Selection of a crystal with a target effective hole mass from crystals of three elements

The question addressed here is which of 12 crystals of three elements has an effective hole mass of 1.4 mₑ, within 0.1 mₑ. The effective hole mass is calculated with PBEsol+D3(BJ) in GPAW 26.7.0, one candidate at a time. The calculations were performed on structures relaxed beforehand with PBEsol. The following table lists the band gap of the candidates, taken from earlier calculations.

| candidate | structure | band gap (eV) |
|---|---|---|
| AlGa2As3 | P3m1 | 0.664 |
| Li6MgF8 | Fm-3m | 8.401 |
| CdSiAs2 | I-42d | 0.584 |
| Si3SnO8 | P2/m | 3.003 |
| Ge3SnSe8 | C2 | 1.261 |
| Al2AsP | Pmn2_1 | 1.526 |
| Si2CO6 | C2 | 6.187 |
| Be4SeS3 | P-43m | 3.750 |
| BaCaH4 | Pmn2_1 | 2.112 |
| Al2InAs3 | P3m1 | 0.797 |
| IClO | R-3 | 1.022 |
| GeSn3Se8 | C2 | 1.112 |

For crystals of three elements, earlier results indicate that the effective hole mass is mostly larger where the band gap is larger. The choice of the next candidate follows this.

1. The first crystal calculated is Li6MgF8, with the result 3.5 mₑ.
2. Since the value is too high, a candidate with a smaller band gap follows, namely Si3SnO8 with 3.003 eV. The calculation gives 1.3 mₑ.

The search is complete, since this crystal meets the target, 1.4 mₑ.